# Which of the crystals of space group P4/mmm that contain ruthenium has the wanted density?

The task is to find which of 8 crystals of space group P4/mmm that contain ruthenium has a density of 16.02 g/cm³, within 0.40 g/cm³. The density is calculated one candidate at a time with PBE in VASP. The mean atomic mass of every candidate was known beforehand. Here it is:

```
candidate  mean atomic mass (u)
NbRu2N3                      56
Ta5Ru                       168
PdRu2B4                      50
RuH4Cl                       23
RhRu2                       102
KRuP4                        44
TaRu5                       114
Al2RuCN2                     33
```

Earlier results for crystals of space group P4/mmm that contain ruthenium show that those with a higher mean atomic mass mostly have a higher density. That gives a sensible way to choose which candidate to try.

I started with PdRu2B4, which gives 5.24 g/cm³.

Since the value falls short, the next candidate is Ta5Ru, whose mean atomic mass of 168 u is higher. The result is 15.92 g/cm³.

That is close enough to 16.02 g/cm³, so the search stops with this crystal.